Which of the crystals of space group R3m reaches the wanted volume per atom

Task: among 15 crystals of space group R3m, find one whose volume per atom is 28.45 Å³, within 0.60 Å³. The volume per atom comes from rev-vdW-DF2 calculations in VASP 6.6.1, done one at a time.

The mean atomic mass is already known for every candidate:

| candidate | mean atomic mass (u) |
|---|---|
| SnPb4TeSe4 | 139 |
| HgTe2C | 117 |
| InSe | 97 |
| BiSb3Te4Se2 | 124 |
| Si3SnC6 | 28 |
| GeSb2S4 | 63 |
| In2GeTe4 | 116 |
| SnPbTeSe | 133 |
| Mg2PCl | 29 |
| SiSn6C3 | 78 |
| ScGeBiTe4 | 120 |
| VGaSn2 | 90 |
| PbSb2Te2S2 | 110 |
| NiPd3Te4 | 111 |
| GaInO2 | 54 |

Earlier results for crystals of space group R3m show that those with a higher mean atomic mass mostly have a larger volume per atom. This guides the choice of the next candidate.

First comes VGaSn2, with a volume per atom of 21.04 Å³. That is too low, so the next candidate has a higher mean atomic mass: SnPbTeSe, with 133 u. It gives 30.79 Å³. A straight line through the last two results puts the target at a mean atomic mass of about 123 u. Of the remaining candidates, BiSb3Te4Se2 comes nearest, with 124 u, and gives 31.23 Å³. This is against the rule of thumb: BiSb3Te4Se2 lies further from the target. Other factors besides the mean atomic mass matter. The search continues. Since the value is too high, PbSb2Te2S2 is chosen next for its lower mean atomic mass, 110 u. It gives 28.09 Å³. That settles it: this is the crystal that was looked for.